The task is to find, among 8 crystals of space group Pmm2, a crystal with an effective electron mass of 0.32 mₑ, within 0.02 mₑ. Candidates are calculated one after another with LDA in the unnamed code. The table below lists the minimum direct gap of every candidate, taken from earlier calculations.

```
candidate   minimum direct gap (eV)
BaZr2PbO6                     3.553
Cs2ZnPbBr6                    1.901
Ta3SbO10                      2.136
Cs2MgPbBr6                    1.995
CaTiSeO2                      1.449
Zr2SnPbO6                     1.689
SrCaTiSnO6                    3.531
Cs2CdPbBr6                    1.800
```

Since earlier results for crystals of space group Pmm2 show that a larger minimum direct gap mostly comes with a larger effective electron mass, the candidates are chosen with this in mind.

Starting with Ta3SbO10, the effective electron mass is found to be 0.61 mₑ.

The value is above the target, which points to a smaller minimum direct gap. Accordingly, Cs2CdPbBr6 (minimum direct gap 1.800 eV) is calculated and gives 0.31 mₑ.

The search ends with Cs2CdPbBr6: its value of 0.31 mₑ meets the target, after two runs in total.